Tuning the volume per atom of Ru (hcp) by strain along [1-100] under uniaxial stress

Target: a volume per atom of 13.58 Å³ for Ru (hcp), within 0.01 Å³. Calculations with PBEsol in VASP search over strain along [1-100] under uniaxial stress. The search is limited to runs at 0, +1.2, +2.4 and +3.6 %.

Starting at 0 % gives 13.31 Å³. Because stretching a crystal usually gives it more volume, a value that is too low points to +1.2 %. That setting gives 13.40 Å³. The last two runs, joined by a straight line, point to about +3.6 %. +3.6 % is the closest available and gives 13.58 Å³. This is within tolerance of the target, 13.58 Å³, and the search ends after three runs.